# Screening crystals that contain magnesium by band gap

Among 11 crystals that contain magnesium, we look for one with a band gap of 2.5 eV, to within 0.2 eV. Candidates are calculated one after another with LAK in VASP. The table gives the formation energy of the candidates, taken from earlier calculations.

| candidate | structure | formation energy (eV/atom) |
|---|---|---|
| MgSnN2 | P3m1 | -0.4106 |
| BaMgC2O6 | R-3m | -2.4076 |
| MgZnAsCl | P3m1 | -0.7394 |
| Mg4Te3S | Cm | -1.1014 |
| Mg5Au | R32 | -0.1779 |
| Sr4MgCdSi4O14 | P-4 | -3.1462 |
| Mg2As2O7 | C2/m | -2.1346 |
| Mg2TeS | Cm | -1.2683 |
| MgCdS2 | P4/mmm | -1.1854 |
| MgZn3O4 | Pmm2 | -2.0791 |
| Mg6Te5Se | C2/m | -0.8510 |

Earlier results for crystals that contain magnesium show that those with a higher formation energy mostly have a smaller band gap. This guides the choice of the next candidate. For Mg6Te5Se, the first candidate, the calculated band gap is 1.0 eV. The last result is too low, so the next candidate has a lower formation energy: Mg2TeS, with -1.2683 eV/atom. It gives 2.6 eV. With 2.6 eV, Mg2TeS fulfils the condition after two runs.